### Screening crystals that contain chlorine by density

Which of 8 crystals that contain chlorine has a density of 5.4 g/cm³, within 0.1 g/cm³? We calculate the density candidate by candidate with PBE in the unnamed code. Each candidate comes with a known mean atomic mass, as listed here:

| candidate | mean atomic mass (u) |
|---|---|
| WTe3Cl2 (P6/mmm) | 106 |
| Si3Cl2 (P6mm) | 31 |
| WH3Cl4 (P-6m2) | 41 |
| PdCl4 (Cmmm) | 50 |
| Mo2Cl (P4/nmm) | 76 |
| TlCl (CsCl type) | 120 |
| Sc3Cl2 (P-3m1) | 41 |
| AgCl (Imm2) | 72 |

Earlier results indicate that, among crystals that contain chlorine, the density is mostly higher when the mean atomic mass is higher. We let this guide the search.

Candidate one is Si3Cl2, which yields 2.3 g/cm³. The result lies below the target. We move to a higher mean atomic mass and choose Mo2Cl (76 u), which yields 6.5 g/cm³. A straight line through the last two results puts the target at a mean atomic mass of about 64 u. Among the remaining candidates AgCl comes nearest (72 u), and it gives 5.4 g/cm³. With its value inside the tolerance around the target of 5.4 g/cm³, this crystal completes the search after three runs.